### Finding the share of C replaced by Si that gives Ta3Nb2C5 (Immm) the wanted formation energy

The aim here is to find the share of C replaced by Si at which the formation energy of Ta3Nb2C5 (Immm) reaches -0.259 eV/atom, within 0.002 eV/atom. The calculations use PET-MAD-S 1.6 in UPET. Only the settings 0, 40, 60 and 100 % were available for the calculations.

The search begins at 100 %, with a result of -0.146 eV/atom. With the first run at an extreme setting and its value too high, every remaining setting lies on one side of it. Of these, we take 40 % next, and it gives -0.263 eV/atom. The runs at 40 % and 100 % lie on either side of the target, so we go to 60 % between them, which gives -0.258 eV/atom. Since the result now agrees with the target within the tolerance, no further runs are needed. If we interpolate between the runs, a value of exactly -0.259 eV/atom would lie near 56.0 %.